The search concerns LuNbSe4 (P-6m2) and asks which biaxial strain in the (0001) plane brings its density of states near the Fermi level to 1.005 states/eV per atom, within 0.005 states/eV per atom. The answer is obtained from r2SCAN+D3(BJ) calculations in the unnamed code. The geometries were not optimized with the present method. They had been relaxed with PBE+D3(BJ) in advance. Calculations are available only at -1, -0.5, 0, +0.5 and +1 %.

The first run, at 0 %, gives 1.056 states/eV per atom.

This is above the target. As a single run does not show which direction to take, a second run is made at −1 %. It gives 1.005 states/eV per atom. With this result inside the tolerance, the search is complete after two runs.